Target: a lattice parameter a of 6.3671 Å for Co3IrSi4 (R3), within 0.0030 Å. Setting: share of Si replaced by Ge. Method: MACE-MPA-0 in MACE. For this, the options are 0, 6.25, 12.5 and 25 %, with nothing outside that list.

The first run, at 12.5 %, gives 6.3945 Å. The value is too high so far. One run is not enough to tell which direction helps, so we try 25 % next, which gives 6.4242 Å. A linear estimate from the last two runs points to about 1.0 %. The closest setting we can use is 0 %, and it gives 6.3657 Å. This is close enough to 6.3671 Å, and the search ends.